## Ionisation energy as the selection criterion among films with (010) faces

This search looked for an ionisation energy of 5.95 eV, within 0.10 eV, among 12 films with (010) faces. The ionisation energy was computed candidate by candidate with PBE in GPAW. Values of band gap for all candidates were available from earlier calculations and are tabulated below.

| candidate | crystal structure | film | band gap (eV) |
|---|---|---|---|
| AlGa2SbAs2(010) | Imm2 | 12.5 Å | 0.66 |
| Mg2Cd3Te4Se(010) | Cm | 9.2 Å | 1.80 |
| ZrHfSeO3(010) | – | 10 Å, Se at the surface | 1.92 |
| ZrTiO4(010) | P2_12_12 | 7.7 Å | 2.62 |
| LiAg3Br4(010) | C2/m | 8.2 Å | 2.02 |
| BaS2(010) | C2/c | 7.2 Å | 1.15 |
| SnPbTe2(010) | C2/m | 4.6 Å | 0.91 |
| Al2In3As4P(010) | Cm | 8.4 Å | 1.27 |
| In3SbAsP(010) | Cm | 8.9 Å | 0.91 |
| BaCl2(010) | Pnma | 4.7 Å | 5.73 |
| AlGa2Sb2As(010) | Imm2 | 4.3 Å | 1.08 |
| GeSe2O6(010) | P2_1/c | 7.0 Å | 3.27 |

The search drew on earlier results for films with (010) faces, in which a larger band gap mostly coincided with a higher ionisation energy. The search began with BaS2(010), which gave 3.56 eV. Below target, so the search moved to a larger band gap: GeSe2O6(010) (3.27 eV) gave 7.45 eV. From the last two points, a straight line gave about 2.45 eV for the band gap at the target. ZrTiO4(010), with 2.62 eV, was nearest among those left and gave 6.41 eV. A linear estimate from the last two results placed the target near a band gap of 2.33 eV. The closest candidate left was LiAg3Br4(010), at 2.02 eV, which gave 6.00 eV. The match was found here, after four runs.